# Adjusting biaxial strain in the (001) plane to reach a target minimum optical phonon frequency for GeO2 (rutile)

This section describes a search for the biaxial strain in the (001) plane at which the calculated minimum optical phonon frequency of GeO2 (rutile) equals 153.6 cm⁻¹ within 0.7 cm⁻¹. All runs used PBEsol as implemented in VASP 6.6.1. Runs are available at -2, -1, 0, +1 and +2 % and at no other settings.

We began at 0 %, which yields 150.7 cm⁻¹.

The value is too low. A further run at +2 % was needed to determine the direction of the trend, and gives 157.2 cm⁻¹.

A linear estimate based on the last two points places the target near +0.9 %. We therefore ran at +1 %, the closest setting available, and obtained 153.4 cm⁻¹.

This lies within the tolerance, and the search ends here.